For SnS2 (CdI2 type), I look for the pressure at which the phonon-limited hole mobility at 300 K comes to 30.11 cm²/(V s), within 2.00 cm²/(V s), using PBE+D3(BJ) in Quantum ESPRESSO. For the mobility, the bands were fitted to HSE06 in VASP, and the electron–phonon couplings come from a GGA in Quantum ESPRESSO. The available runs cover 0, 1.5, 3, 4.5 and 6 GPa, with nothing in between.

The first result, at 0 GPa, is 17.61 cm²/(V s). A value below the target came from the very first run, which used an extreme setting. Only the settings on the opposite side are left, and 1.5 GPa is tried next, giving 29.85 cm²/(V s). That result is close enough to 30.11 cm²/(V s), and the search ends after two runs.